## Search among crystals that contain cobalt for a target mean nearest-neighbour distance

This search looked among 9 crystals that contain cobalt for one with a mean nearest-neighbour distance of 2.3893 Å, within 0.0100 Å. Candidates were calculated one after another using PBE in VASP 6.6.1. The mean atomic mass was available for all candidates before the search and is shown in the following table.

```
candidate              mean atomic mass (u)
Co2NiRuSi8 (P4/mmm)                      42
CoRh (R-3m)                              81
CaFeCoBi2 (I-4m2)                       115
CoPdRuSi6 (I4mm)                         48
Mn4FeCo4Ni4Cu3 (I4mm)                    59
Co3Bi2P2 (C2/m)                          94
TiCoRuW (P4mm)                           98
FeCo2Ni (P3m1)                           58
CoNi2RuSi8 (R-3m)                        42
```

Among crystals that contain cobalt, a higher mean atomic mass mostly went with a larger mean nearest-neighbour distance in earlier results, and the search made use of this. First, TiCoRuW was calculated, giving 2.5837 Å. This was too high, so a crystal with a lower mean atomic mass came next: Mn4FeCo4Ni4Cu3, with a mean atomic mass of 59 u. It gave 2.4460 Å. The value exceeded the target, so the search moved to a lower mean atomic mass, taking CoPdRuSi6 (48 u). It gave 2.3831 Å. The value was within the tolerance, so this crystal was taken as the result of the search.